Selecting a candidate by band gap from crystals that contain beryllium

Question: which of 10 crystals that contain beryllium has a band gap of 3.65 eV, within 0.20 eV? The band gap is calculated for one candidate at a time with r2SCAN+D3(BJ) in GPAW.

From earlier calculations, the mean nearest-neighbour distance of each candidate is:

| candidate | structure | mean nearest-neighbour distance (Å) |
|---|---|---|
| Be2Si | antifluorite | 2.277 |
| Zn2Be2TeSe3 | Pmm2 | 2.322 |
| Be2BrCl3 | Cm | 2.056 |
| BeI2 | Ibam | 2.425 |
| BeCl2 | Ibam | 2.029 |
| RbBe2BO3F2 | R32 | 1.599 |
| LiBe2BO3F2 | R32 | 1.566 |
| Be2IBr3 | Cm | 2.231 |
| BeCd2Se3 | P3m1 | 2.430 |
| ZnBeS2 | P3m1 | 2.160 |

As earlier results for crystals that contain beryllium show, a larger mean nearest-neighbour distance usually means a smaller band gap. Candidates are chosen with this in mind.

1. The first candidate is BeCd2Se3, and its band gap comes out as 1.49 eV.
2. Since the result falls short, ZnBeS2 is chosen for its smaller mean nearest-neighbour distance of 2.160 Å. Result: 3.59 eV.

The crystal meets the requirement, so no further candidates are checked. Total: two runs.